**Finding the biaxial strain in the (001) plane that gives CaIn2Si2 (P4mm) the mean nearest-neighbour distance we want**

For CaIn2Si2 (P4mm), we look for the biaxial strain in the (001) plane that brings the mean nearest-neighbour distance to 2.7920 Å, within 0.0009 Å. Each run uses r2SCAN in VASP 6.6.1. The runs are limited to -1, 0, +1 and +2 %, and nothing in between.

At 0 %, our first calculation gives 2.7863 Å.

Right now we are too low. Here the physics helps: stretching a crystal usually moves its atoms apart. That points us to +1 %, which gives 2.7922 Å.

That is within the tolerance, so we stop here after two runs.

Interpolating between our runs, exactly 2.7920 Å lies at about +0.97 %.